Using r2SCAN+D3(BJ) in VASP 6.6.1, we calculate the minimum direct gap of 12 crystals of space group R3m one after another until one reaches 1.273 eV within 0.040 eV. The following table gives the volume per atom of each candidate as obtained in earlier calculations.

| candidate | volume per atom (Å³) |
|---|---|
| AlGaIn2P4 | 22.7 |
| InSbTe2Se | 30.1 |
| HfSeS | 23.5 |
| Al2TeSe | 28.0 |
| W4Se7S | 20.3 |
| GaAlAs2 | 22.5 |
| ZnIn2S4 | 22.7 |
| WMo3Se4S4 | 19.1 |
| CdSnS2 | 27.5 |
| SnPbP2 | 30.9 |
| NaGaSeS | 19.7 |
| Sc3SbTe6 | 30.6 |

Earlier results for crystals of space group R3m show that those with a larger volume per atom mostly have a smaller minimum direct gap, and this trend guides the choice among the candidates.

The first candidate, WMo3Se4S4, gives 1.607 eV.

Being above the target, this points to a crystal with a larger volume per atom, and AlGaIn2P4, at 22.7 Å³, yields 1.295 eV.

With this result, the search finds the crystal that matches the target of 1.273 eV.